The question is which biaxial strain in the (0001) plane brings the volume per atom of Ga4SeS3 (P3m1) to 21.98 Å³, within 0.02 Å³. Calculations with PBEsol+D3 in GPAW 26.7.0 answer it. The set of possible settings is limited to 0, +0.5, +1 and +1.5 %.

Run one is at 0 %. It gives 21.69 Å³. The value so far is too low. It is known that stretching a crystal usually gives it more volume. This points to +0.5 %. The run there gave 21.84 Å³. Fitting a straight line to the last two points puts the target at about +0.97 %. The run at +1 %, the nearest option, gives 21.99 Å³. At +1 %, the result is 21.99 Å³. This meets the target of 21.98 Å³. The search took three runs.